We search for the share of P replaced by As that brings the Young's modulus of TaNbP2 (Cm) to 282.5 GPa, allowing 3.0 GPa, using PET-OMat-S in UPET. The available runs cover 0, 16.7, 50, 83.3 and 100 % and no other settings.

A first run at 50 % yields 254.1 GPa. The first value is too low, and one point gives no direction. The run at 100 % returns 228.9 GPa. The last step went the wrong way, so the next run is at 0 %, on the other side. It gives 281.7 GPa. With this, the target is met and the search is complete.